# How the mean nearest-neighbour distance of Co3NiSi8 (C2/m) responds to biaxial strain in the (001) plane

This search looks for the biaxial strain in the (001) plane that brings the mean nearest-neighbour distance of Co3NiSi8 (C2/m) to 2.290 Å. A deviation of up to 0.001 Å is accepted. All runs use PBEsol in VASP 6.6.1. Calculations could be carried out at -1, -0.5, 0, +0.5 and +1 % and at no other settings.

A first calculation at 0 % returns 2.294 Å. The value obtained so far is too high. Since stretching a crystal usually moves its atoms apart, the search moves to -1 %. This run gives 2.286 Å. Fitting a straight line to the last two runs points to about -0.50 %. We take -0.5 % as the nearest option. The result is 2.290 Å. This is close enough to the target value of 2.290 Å. The search therefore ends.